Searching crystals of space group R3 that contain germanium for a given mean nearest-neighbour distance

The question is which of 10 crystals of space group R3 that contain germanium has a mean nearest-neighbour distance of 2.507 Å, within 0.020 Å. The mean nearest-neighbour distance is calculated for one candidate at a time with MACE-MPA-0 in MACE.

The mean atomic mass is already known for every candidate, as listed below.

| candidate | mean atomic mass (u) |
|---|---|
| Pt4SiGe3 | 128.29 |
| Mg2NbGeO6 | 31.01 |
| SiGe7 | 67.06 |
| InCo4Ge3 | 71.06 |
| MnCo3Ge3Pb | 82.10 |
| Fe4SiGe3 | 58.67 |
| AlCo4Ge3 | 60.08 |
| TiBe2GeO6 | 23.45 |
| MgTi2GeO6 | 28.87 |
| Zn2Cd2GeSn3O12 | 48.82 |

Earlier results for crystals of space group R3 that contain germanium suggest that a higher mean atomic mass usually goes with a larger mean nearest-neighbour distance, and we use that to guide the choice.

1. Starting with Fe4SiGe3, the calculated mean nearest-neighbour distance is 2.342 Å.
2. That is too low, so the next candidate should have a higher mean atomic mass: InCo4Ge3, with 71.06 u. It gives 2.409 Å.
3. A straight line through the last two results puts the target at a mean atomic mass of about 89.18 u. Of the remaining candidates, MnCo3Ge3Pb is closest, at 82.10 u, and it gives 2.431 Å.
4. From a straight line through the two most recent results, the target should sit at a mean atomic mass of about 120.24 u. The best match left is Pt4SiGe3 at 128.29 u, giving 2.508 Å.

This crystal matches the target within tolerance, which ends the search.